# How I picked one of the crystals of the Cu3Au type for its elastic constant C44

Which of 9 crystals of the Cu3Au type has an elastic constant C44 of 17.9 GPa, within 4.0 GPa? I worked through them one at a time with PET-MAD-S 1.6 calculations in UPET 0.3.1.

Here is the formation energy for each candidate, taken from earlier calculations:

```json
[
  {"candidate": "GaPt3", "formation energy (eV/atom)": -0.466},
  {"candidate": "AlPt3", "formation energy (eV/atom)": -0.726},
  {"candidate": "NbIr3", "formation energy (eV/atom)": -0.666},
  {"candidate": "ZnPt3", "formation energy (eV/atom)": -0.380},
  {"candidate": "NaIn3", "formation energy (eV/atom)": -0.167},
  {"candidate": "InPt3", "formation energy (eV/atom)": -0.440},
  {"candidate": "NaCd3", "formation energy (eV/atom)": -0.066},
  {"candidate": "YIn3", "formation energy (eV/atom)": -0.537},
  {"candidate": "Cd3Pd", "formation energy (eV/atom)": -0.239}
]
```

For crystals of the Cu3Au type, earlier results show that those with a higher formation energy mostly have a lower elastic constant C44, so I used that to guide the choice.

For AlPt3, my first candidate, the elastic constant C44 is 111.7 GPa.

With the value too high, the next candidate is InPt3, with a higher formation energy (-0.440 eV/atom). It yields 78.2 GPa.

Since the value is too high, the next choice is Cd3Pd, whose formation energy is higher at -0.239 eV/atom. The result is 31.3 GPa.

Fitting a straight line to the last two results, the target should be at a formation energy of roughly -0.182 eV/atom. The closest remaining candidate is NaIn3 (-0.167 eV/atom), which gives 15.9 GPa.

This is the one, and the search ends here.